The question here is at which biaxial strain in the (001) plane the volume per atom of MgSiO3 (C2/c) reaches 10.781 Å³, within 0.040 Å³. We answer it with PBE calculations in Quantum ESPRESSO 7.5. Runs can only be done at the following settings: -3, -1.5, 0, +1.5 and +3 %.

Our first run is at 0 %, with a result of 11.119 Å³.

The value so far is too high. Since stretching a crystal usually gives it more volume, the next setting to try is -3 %, and it gives 10.690 Å³.

We now know the target is somewhere between -3 % and 0 %. A run at -1.5 % gives 10.901 Å³.

So the target of 10.781 Å³ is bracketed by two neighbouring settings, -3 % and -1.5 %, without either being close enough. The closest result is 10.690 Å³, for -3 %. A linear estimate between the two puts the crossing at about -2.4 %.

Every run from the steps above, in order:

| strain (%) | volume per atom (Å³) |
|---|---|
| 0 | 11.119 |
| -3 | 10.690 |
| -1.5 | 10.901 |